Search over strain along [001] under uniaxial stress for a given uniaxial stress of LaAlO3 (I4/mcm)

For LaAlO3 (I4/mcm), the strain along [001] under uniaxial stress is varied until the uniaxial stress is within 0.8 GPa of 3.3 GPa. The runs use PET-MAD-S 1.6 in UPET. Only the following settings can be computed: -3, -1.5, +1.5 and +3 %.

The first run, at -3 %, gives -8.9 GPa. So far the result is too low. It is known that more stretching needs more tensile stress. This points to +1.5 % as the next setting, and it gives 3.5 GPa. This meets the target within the tolerance. The search ends after two runs.